Task: among 10 crystals of space group P3m1, find one with a transverse speed of sound of 2.719 km/s, within 0.080 km/s. Each candidate is calculated separately with r2SCAN in the unnamed plane-wave code. The following table gives the mean atomic mass, which is known in advance for all candidates:

| candidate | mean atomic mass (u) |
|---|---|
| WPN | 76.27 |
| Zn3TeSeS | 72.46 |
| BeCdHgSe3 | 93.15 |
| Ga6SbAs5 | 76.23 |
| TaNbMo | 123.27 |
| HfWSi | 130.14 |
| Ga3InN4 | 47.50 |
| Cu2AgRh | 84.47 |
| AlCuIr | 94.25 |
| Cu2RhIr | 105.56 |

To pick the next candidate, we use a trend seen in earlier results for crystals of space group P3m1: a higher mean atomic mass mostly comes with a lower transverse speed of sound. As a first candidate, WPN gives 3.885 km/s. With the value above the target, Cu2RhIr is chosen for its higher mean atomic mass of 105.56 u. It yields 2.721 km/s. The search among the candidates therefore ends with this crystal, whose result lies within the tolerance.